Searching crystals that contain magnesium for a chosen maximum zone-centre phonon frequency without LO shift

The question here is which of 12 crystals that contain magnesium has a maximum zone-centre phonon frequency without LO shift of 680.59 cm⁻¹, within 20.00 cm⁻¹. The maximum zone-centre phonon frequency without LO shift is calculated one candidate at a time with WC in SIESTA 5.4.2. The volume per atom of each candidate is already known from earlier calculations and is listed in the table below.

| candidate | volume per atom (Å³) |
|---|---|
| Mg3HgF8 (C2/m) | 12.4 |
| LuMg2 (P6_3/mmc) | 24.5 |
| Mg3BN3 (P4/mmm) | 10.9 |
| MgGa2P2 (R-3m) | 19.5 |
| Mg2SnO4 (spinel) | 11.5 |
| MgSi2 (CdI2 type) | 19.4 |
| MgGa2As2 (R-3m) | 21.6 |
| Mg2SiO4 (spinel) | 9.5 |
| MgPd (P4/mmm) | 15.7 |
| MgHfN2 (I4_1/amd) | 11.1 |
| MgZn2Se3 (I-4m2) | 24.2 |
| MgCuS2 (C2/m) | 17.0 |

For crystals that contain magnesium, previous calculations suggest that a larger volume per atom usually goes together with a smaller value of the maximum zone-centre phonon frequency without LO shift. The search made use of this trend.

1. Mg3HgF8 is calculated first, with a result of 509.05 cm⁻¹.
2. The result lies below the target, so Mg2SiO4 is tried next, as its volume per atom is smaller (9.5 Å³). It gives 792.22 cm⁻¹.
3. A linear estimate points to a volume per atom of about 10.6 Å³. Among the remaining crystals, Mg3BN3 is closest (10.9 Å³). For it, 1736.11 cm⁻¹ is found.
4. Here the rule of thumb fails, because the result for Mg3BN3 moved away from the target. The volume per atom alone does not decide the outcome, so the search continues. Since the result is above the target, a crystal with a larger volume per atom is chosen next. This is Mg2SnO4, whose volume per atom is 11.5 Å³, and it gives 685.11 cm⁻¹.

Since this lies within the tolerance, this crystal is the one being searched for.